Controlling the mean nearest-neighbour distance of TiB2 (P6/mmm) with the biaxial strain in the (11-20) plane

The task is to find the biaxial strain in the (11-20) plane that gives TiB2 (P6/mmm) a mean nearest-neighbour distance of 1.9392 Å within 0.0030 Å. Each run is an r2SCAN calculation in VASP 6.6.1. Calculations can only be done at -3, -2, -1 and 0 %.

A first calculation at 0 % returns 1.9582 Å. So far the value is too high. The next setting follows from the fact that stretching a crystal usually moves its atoms apart, which points to -2 %. Its result is 1.9214 Å. The straight line through the two most recent points crosses the target at about -1.0 %. Running at -1 %, the nearest option, gives 1.9397 Å. That meets the target within the tolerance, and the search ends there.